Candidates: 10 crystals of space group Fm-3m that contain oxygen. The shear modulus of each is calculated in turn with MACE-MPA-0 in MACE until one reaches 94.4 GPa within 2.0 GPa. Formation energy for each candidate, from earlier calculations:

| candidate | formation energy (eV/atom) |
|---|---|
| Sr2MgOsO6 | −2.3756 |
| Ba2MgTeO6 | −2.4233 |
| Na2TaNbO6 | −2.6786 |
| NaNdZr2O6 | −3.0822 |
| Sr2AgIO6 | −1.5793 |
| Ca2MgOsO6 | −2.2949 |
| Sr2MgReO6 | −2.6085 |
| PaBa2SmO6 | −3.4378 |
| BaCaHf2O6 | −3.4591 |
| BaSrRu2O6 | −1.8700 |

Guide for crystals of space group Fm-3m that contain oxygen: a higher formation energy mostly means a lower shear modulus, according to earlier results.

Candidate 1: Ca2MgOsO6. Result: 44.2 GPa. The result is below the target, so the next candidate has a lower formation energy: BaCaHf2O6, at −3.4591 eV/atom. It gives 95.6 GPa. This crystal satisfies the requirement, so no further candidates are checked. Total: two runs.